Among 14 crystals of space group R3, I searched for one with a volume per atom of 10.02 Å³, within 0.60 Å³. The calculations used PET-OMAD-S in UPET, one candidate per run. Each candidate's mean atomic mass is already available. I list them below.

```
candidate      mean atomic mass (u)
Sc2TaNbSe6                    83.76
Ag6SbPS6                      70.88
CuAuSn2                      124.48
Ag3SBr                        87.11
Zr6PC2N                       61.63
Ru4Si3Ge                      70.15
Al2Te3                        87.35
Ga3In3WO12                    48.92
Ru4Si3Sn                      75.91
Li2TiWO6                      34.16
SrSiAs                        63.54
MgZnW2O6                      55.34
Ru4Si3Pb                      86.97
Ca3Ga3Ge2SnH3                 49.70
```

For crystals of space group R3, earlier results link the two properties. Those with a higher mean atomic mass mostly have a larger volume per atom. I picked candidates on that basis.

I started with Ru4Si3Sn, which gives 13.95 Å³. That is too high. So the next candidate has a lower mean atomic mass: Zr6PC2N, at 61.63 u. It gives 15.93 Å³. The rule of thumb doesn't hold for Zr6PC2N. Its result moved away from the target, so mean atomic mass is not the whole story. As the value was too high, I moved to Li2TiWO6, whose mean atomic mass of 34.16 u is lower. It gave 9.95 Å³. So this is the crystal that meets 10.02 Å³.